The question was what share of S replaced by Te brings the bulk modulus of Ga2S3 (Cc) to 21.53 GPa, give or take 0.40 GPa. I searched for the answer with PBE in the unnamed plane-wave code. Any run I do has to be at one of 0, 33.3, 66.7, 83.3 and 100 %, as no other settings are possible.

My first run, at 100 %, gave 20.38 GPa. The value from my first run was too low, and that run had used the last setting available in that direction. That left one side only, so I tried 66.7 % and got 25.38 GPa. With 66.7 % and 100 % on either side of the target, the next run was at 83.3 %. It gave 21.44 GPa. This is close enough to 21.53 GPa, and the search ended with that run. Exactly 21.53 GPa should be reached near 82.9 %, interpolating between the results.